Among 9 crystals of space group P2/c, a crystal is sought whose effective electron mass is 1.64 mₑ, to within 0.04 mₑ. For this purpose the effective electron mass is calculated candidate by candidate with PBEsol using the unnamed code.

From earlier calculations, the minimum direct gap is known for each of the candidates. The table below gives these values.

| candidate | minimum direct gap (eV) |
|---|---|
| NbBiO4 | 2.2 |
| YTaO4 | 4.4 |
| ZrTiO4 | 2.8 |
| NbGaO4 | 3.2 |
| LaTaO4 | 4.2 |
| MgWO4 | 3.5 |
| YNbO4 | 3.7 |
| NbTlO4 | 2.4 |
| TaGaO4 | 3.7 |

Among crystals of space group P2/c, earlier results indicate that the effective electron mass is mostly larger where the minimum direct gap is larger. The candidates are selected with this in mind. The search begins with ZrTiO4, and its effective electron mass is found to be 0.68 mₑ. The value is too low. The next candidate is therefore LaTaO4, whose minimum direct gap is larger, at 4.2 eV, and for which 1.60 mₑ is obtained. The result lies within the tolerance of the target, so this is the crystal that was looked for, and the search is concluded after two runs.